One at a time, 13 crystals of four elements are calculated with SevenNet-l3i5 in SevenNet until one has a mean nearest-neighbour distance of 2.1786 Å, within 0.0200 Å. The table lists the known mean atomic mass of every candidate.

```
candidate   structure  mean atomic mass (u)
AlInSbN          P3m1                    69
Mg3ZnSi4N8       R-3m                    23
La6ZnAlC2      P4/mmm                    95
SrTi2PbO6        Amm2                    49
KCuBi2O6          R32                    62
KNb4O5F        P4/mmm                    46
TiSnPb2O6         R3m                    68
PtIr2RuSi4         Pm                    99
Ba2SrTi3O9       Amm2                    43
YScAl2N4         Pmm2                    30
ZrHf2SnO8        Cmmm                    58
HfSi2GeO8          P2                    36
La2AlBiO6      P4/mmm                    61
```

Among crystals of four elements, a higher mean atomic mass mostly goes with a larger mean nearest-neighbour distance, according to earlier results. The search uses this.

The first result, for La2AlBiO6, is 2.1362 Å.

That is too low, so a crystal with a higher mean atomic mass comes next: TiSnPb2O6, with 68 u. It gives 2.1035 Å.

The result for TiSnPb2O6 moved away from the target, against the rule of thumb, so the mean atomic mass is not all that counts. The search goes on. Since the value falls short of the target, the next candidate should have a higher mean atomic mass. I chose AlInSbN (69 u) and obtained 2.1759 Å.

That meets the target of 2.1786 Å, and the search stops after three runs.